Let us ask at what share of Cu replaced by Ag the lattice parameter b of NiCu2 (I4/mmm) equals 3.622 Å, allowing a tolerance of 0.020 Å. The answer comes from calculations with PBEsol, made in VASP. Only a discrete set of settings can be examined here, namely 0, 25, 50, 75 and 100 %.

A first calculation at 75 % yields 3.821 Å. This is too high, and a single run does not tell us in which direction to move, so a second run is made at 50 %. It gives 3.747 Å. A linear estimate from the last two runs places the target near 8 %. We take the nearest available setting, 0 %, and obtain 3.526 Å. The last two runs, joined by a straight line, point to roughly 22 %. At 25 %, the nearest available setting, the result is 3.623 Å. The target of 3.622 Å is thus met within the tolerance, and the search ends.

Taken together, the runs just described form the sequence shown in the table below.

<table>
<tr><th>share replaced (%)</th><th>b (Å)</th></tr>
<tr><td>75</td><td>3.821</td></tr>
<tr><td>50</td><td>3.747</td></tr>
<tr><td>0</td><td>3.526</td></tr>
<tr><td>25</td><td>3.623</td></tr>
</table>